Which of the crystals of three elements has the wanted band gap

The task: among 14 crystals of three elements, find one with a band gap of 8.6 eV, give or take 0.3 eV. Each candidate is calculated separately with mBJ, using VASP 6.6.1. All crystal structures were first relaxed with LDA, and the calculations were then done on those structures.

We already know the mean atomic mass of every candidate, as listed below.

```
candidate         mean atomic mass (u)
ScInN2 (C2/m)                     46.9
KScO2 (R-3m)                      29.0
TiSiO4 (Cmmm)                     23.3
CdHg2Se3 (C222)                  125.1
SnPbO3 (Amm2)                     74.8
ZnCdSe2 (P-4m2)                   83.9
LiNbO3 (R3c)                      29.6
MgSiO3 (R-3)                      20.1
Mg3Cd5O8 (Pm)                     47.7
CdCuF4 (P4/mmm)                   42.0
LiAlO2 (R-3m)                     16.5
SnAs2O7 (P2_1/c)                  38.1
PbTiO3 (I4/mcm)                   60.6
TiSi4C5 (R3m)                     22.0
```

To choose the next candidate, we use a trend from earlier results for crystals of three elements: where the mean atomic mass is higher, the band gap is mostly smaller. As a first try we take LiNbO3. The calculated band gap is 4.2 eV. Since the result is too low, LiAlO2 comes next. Its mean atomic mass of 16.5 u is lower. The calculation gives 8.7 eV. The result is close enough, so the search can stop here with this crystal.